**Searching among crystals of four elements for a given band gap**

The search concerns 11 crystals of four elements, and the goal is a band gap of 1.8 eV, within 0.2 eV. With PBE0 in VASP 6.6.1, the candidates are calculated one at a time. For the structures themselves, a prior relaxation with PBEsol was used.

For every candidate the mean atomic mass is known in advance. The values are given below.

```
candidate	structure	mean atomic mass (u)
TaGaCd2P4	Pmm2	74.9
Sc2SiGeO7	C2/m	27.5
Cs2InAgBr6	Fm-3m	96.8
BaCaHf2O6	Pmm2	63.0
SrHf2CdO6	Fm-3m	65.3
ZrTiGe2O6	Pmm2	38.0
LiFePO4	Pnma	22.5
Sr2ZrHfO6	I4/m	54.1
Sc2Al3GaN6	C2/m	27.1
BaCuTeF	P4/nmm	86.9
AlInAsP	R3m	61.9
```

Among crystals of four elements, a higher mean atomic mass has mostly gone together with a smaller band gap in earlier results, and the search makes use of this. Calculated first, BaCaHf2O6 has a band gap of 6.1 eV. This is too high, so a crystal with a higher mean atomic mass comes next: Cs2InAgBr6, with 96.8 u. It gives 1.9 eV. Here the target of 1.8 eV is met, and the crystal in question has been found after two runs.